The aim was a transverse strain of -0.424 % for Ta2NbCo8Mo (P3m1), within 0.050 %, by varying the strain along [0001] under uniaxial stress. Calculations used PBE in GPAW. Only -1.6, -0.8, +0.8 and +1.6 % are available as settings for the runs.

The first run, at -1.6 %, gives 0.474 %. The current result is too high. Because a crystal that is stretched in one direction usually shrinks across it, the search moved to -0.8 %, which gave 0.232 %. From a straight line through the last two results, the target lies at about +1.37 %. At +1.6 %, the closest setting, the value is -0.432 %. This meets the target within the tolerance. The search required three runs.

The table summarizes the runs described above in chronological order.

| strain (%) | transverse strain (%) |
|---|---|
| -1.6 | 0.474 |
| -0.8 | 0.232 |
| 1.6 | -0.432 |